## Search over strain along [0001] under uniaxial stress for a target band gap in La2SO2 (P-3m1)

This record follows a search for the strain along [0001] under uniaxial stress that brings the band gap of La2SO2 (P-3m1) to 2.965 eV, within 0.007 eV. All runs used PBEsol in VASP 6.6.1. Calculations are available only at the following settings: -2.4, -1.2, 0, +1.2 and +2.4 %.

At +2.4 %, the first run gives 2.884 eV.

The first run was made at an extreme setting, and the result was below the target. Only one side of the range is left to try. With 0 % the value is 2.969 eV.

This meets the target within the tolerance. In total the search took two runs.

An interpolation between the runs suggests that exactly 2.965 eV corresponds to about +0.11 %.